**Ga3AlN4 (Pm): share of N replaced by As for a specified lattice parameter a**

Goal: a lattice parameter a of 5.17 Å for Ga3AlN4 (Pm), within 0.07 Å, set by share of N replaced by As. All runs are PET-OMAD-S calculations in UPET. Runs are possible only at 0, 25, 50, 75 and 100 %.

A first calculation at 50 % yields 5.83 Å. This is too high, and one run does not show which direction lowers it. A second run at 75 % gives 6.22 Å. A linear estimate from the last two runs puts the target at about 8 %. The run at 0 %, the closest setting, gives 5.14 Å. The target is met within the tolerance, which ends the search.